For Na2O (antifluorite), I searched for the pressure that gives a lattice parameter a of 5.318 Å, within 0.010 Å. The runs used PBEsol in VASP. The runs are limited to 0, 2.5, 5 and 7.5 GPa.

I started at 0 GPa. That gives 5.529 Å. The current value is too high. The relevant fact here is that pressure usually shortens the lattice parameters. Following it, the next setting is 2.5 GPa. That run gives 5.445 Å. Still short of the target, though in the right direction. At 5 GPa the result is 5.375 Å. From the last two runs, a linear estimate gives about 7.0 GPa. The closest available choice is 7.5 GPa. The result there is 5.315 Å. This one is within the tolerance. The search is finished.